# Finding a crystal with a wanted density of states near the Fermi level among crystals of space group P4/mmm that contain ruthenium

We calculate the density of states near the Fermi level of 14 crystals of space group P4/mmm that contain ruthenium with r2SCAN in the unnamed code, one candidate at a time, until one comes within 0.040 states/eV per atom of 0.432 states/eV per atom.

We already have the mean atomic mass of all candidates. Here it is:

```
candidate    mean atomic mass (u)
NiAgRu2                        92
NbRu                           97
TiAlRu2                        69
TaRu                          141
K2RuMoO6                       37
Sr2TiRuO6                      42
CoNi2PtRu4                     97
Al3Co2Ru                       50
Ba2ZrRuO6                      56
Ru2WMo                        120
Al2CuRu3                       70
Al5Ni2PtRu2                    65
AlRu3W2                       116
Al2CoRu                        53
```

Among crystals of space group P4/mmm that contain ruthenium, a higher mean atomic mass has mostly gone with a higher density of states near the Fermi level in earlier results, and the search uses this to choose candidates. We start with Ba2ZrRuO6, which gives 0.203 states/eV per atom. Too low, so we pick a candidate with a higher mean atomic mass. Al2CuRu3 has 70 u and gives 1.070 states/eV per atom. A straight line through the last two results puts the target at a mean atomic mass of about 60 u. Of the candidates left, Al5Ni2PtRu2 comes nearest with 65 u, and it gives 0.392 states/eV per atom. That matches 0.432 states/eV per atom within the tolerance, so this crystal is the one, found after three runs.